### Screening crystals of three elements for a specified band gap

The search covers 9 crystals of three elements, of which one with a band gap of 3.65 eV, to within 0.10 eV, is required. Each candidate is calculated individually with PBE+D3(BJ) in Quantum ESPRESSO 7.5. The structures used here are those obtained from a previous relaxation with PBE. For each candidate, the mean atomic mass is already available and is listed below.

| candidate | structure | mean atomic mass (u) |
|---|---|---|
| SrCu2Sb2 | P4/nmm | 91.6 |
| Na4B2O5 | C2/c | 17.6 |
| Ge3Sn3N8 | C2 | 49.0 |
| CuBiSe2 | R3m | 107.6 |
| Ga3InN4 | Pm | 47.5 |
| Al3BN4 | P-43m | 18.5 |
| MgZn6O7 | Imm2 | 37.8 |
| InHF2 | P4/mmm | 38.5 |
| GaSb3As4 | R3m | 91.8 |

Among crystals of three elements, a higher mean atomic mass has in earlier results mostly gone together with a smaller band gap. The search draws on this tendency.

1. The first calculation, for CuBiSe2, gives a band gap of 0.00 eV.
2. To raise the result, the search moves to a lower mean atomic mass, selecting Al3BN4 (18.5 u). The value obtained is 3.36 eV.
3. Since the value falls short of the target, the next candidate should have a lower mean atomic mass. The choice falls on Na4B2O5 (17.6 u), which gives 3.70 eV.

The result matches the target of 3.65 eV, so this crystal is the one sought.